The task is to find which of 15 crystals that contain zirconium has a formation energy of -2.269 eV/atom, within 0.100 eV/atom. The formation energy is calculated for one candidate at a time, with PBE in VASP. Each candidate's mean atomic mass is known already. These values are listed below.

| candidate | structure | mean atomic mass (u) |
|---|---|---|
| Ca3Zr2HfO9 | P-3m1 | 42 |
| ZrGe | Cmcm | 82 |
| Ba3ZrTiSnO9 | Amm2 | 54 |
| Zr2V3Au3 | P6_3/mcm | 116 |
| Zr3Hf3C2N4 | Amm2 | 74 |
| ZrHfNiSi4 | Cmcm | 63 |
| ZrTiN | Cmmm | 51 |
| ZrGeO3 | Amm2 | 42 |
| ZrSn2Pb3O9 | Pmm2 | 73 |
| Zr2V3N5 | R-3m | 41 |
| ZrTiV2Co4Si4 | Pm | 49 |
| BaSrZrTiO6 | Pmmm | 46 |
| ZrZnP | P-62m | 63 |
| Zr2V3Ru | P6_3/mmc | 73 |
| ZrSO5 | Pnma | 29 |

Since earlier results for crystals that contain zirconium show that a higher mean atomic mass mostly comes with a higher formation energy, we choose the next candidate with this in mind.

1. For the first candidate, ZrGe, the calculation gives -0.801 eV/atom.
2. Since the result is above the target, we turn to a crystal with a lower mean atomic mass, namely ZrTiN (51 u). It gives -1.272 eV/atom.
3. The value is too high. A lower mean atomic mass should help, so we take ZrSO5, whose mean atomic mass is 29 u, and obtain -2.263 eV/atom.

This is the crystal we were looking for, so the search ends here after three runs.